**Matching a wanted volume per atom within a set of crystals of four elements**

In this section, 14 crystals of four elements were searched for one with a volume per atom of 21.084 Å³ to within 0.800 Å³. The runs were made one after another with PBEsol in VASP. The table below lists the mean atomic mass of the candidates, which was known before the search began.

| candidate | mean atomic mass (u) |
|---|---|
| In2Au3Pd2Sn3 (P2/m) | 139.0 |
| LuAl2InAs4 (P4/mmm) | 80.4 |
| Al2In6Sb7As (Cm) | 104.4 |
| Na2SnTeO6 (R-3) | 38.8 |
| AlIn4Sb3P2 (Imm2) | 91.3 |
| Zn3Bi2S2Cl8 (C2/m) | 64.1 |
| GaBAsN (Pmm2) | 42.4 |
| MnCrTeS (P3m1) | 66.6 |
| Y2Sc3BN6 (P3m1) | 34.0 |
| Zn3GaAs2P (P-6m2) | 63.8 |
| ZrHf2TiO8 (R3m) | 52.0 |
| MgScPtSi (P6_3mc) | 73.1 |
| TiTaSi3Ge (C2) | 64.3 |
| ZnCdHgTe3 (Imm2) | 126.9 |

In choosing among the candidates, use was made of earlier results for crystals of four elements: those with a higher mean atomic mass had mostly shown a larger volume per atom.

The first crystal calculated was Al2In6Sb7As. Its volume per atom came out at 32.312 Å³.

The result exceeded the target, and a candidate with a lower mean atomic mass was chosen, ZrHf2TiO8 at 52.0 u. This gave 10.270 Å³.

A straight line through the two most recent results met the target at a mean atomic mass of about 77.7 u. Since LuAl2InAs4 came nearest with 80.4 u, it was taken next and gave 20.575 Å³.

It was thus the crystal that had been looked for, with a result matching the target of 21.084 Å³.